Among 9 crystals of space group P4mm, which one has a maximum zone-centre phonon frequency without LO shift of 189.97 cm⁻¹, within 30.00 cm⁻¹? PET-OMAD-S calculations in UPET 0.3.1 are run for one candidate at a time. From earlier calculations, the candidates have the following values of volume per atom.

| candidate | volume per atom (Å³) |
|---|---|
| WTeO6 | 14.272 |
| Hf3WCN3 | 11.219 |
| SrHfSb2Se2 | 25.090 |
| Ti2Nb2CN3 | 10.108 |
| Al3NiPtRh | 13.062 |
| Hf2Ge2SeS | 17.627 |
| Ba2ZrTiO6 | 13.726 |
| MgTaOs2C4 | 11.584 |
| PbZrO3 | 14.388 |

For crystals of space group P4mm, earlier results indicate that the maximum zone-centre phonon frequency without LO shift is mostly lower where the volume per atom is larger. The search uses this to decide which candidate to try.

Al3NiPtRh is calculated first. It gives 351.15 cm⁻¹. That is too high. So the next candidate has a larger volume per atom: PbZrO3, with 14.388 Å³. It gives 534.89 cm⁻¹. For PbZrO3, the value moved the wrong way. The volume per atom is not the only factor. The search goes on. We are above the target and move to Hf2Ge2SeS, whose volume per atom of 17.627 Å³ is larger. This gives 255.26 cm⁻¹. Too high. Next is a crystal with a larger volume per atom, SrHfSb2Se2 at 25.090 Å³. Result: 170.41 cm⁻¹. This is the one that was looked for, with the target of 189.97 cm⁻¹ met.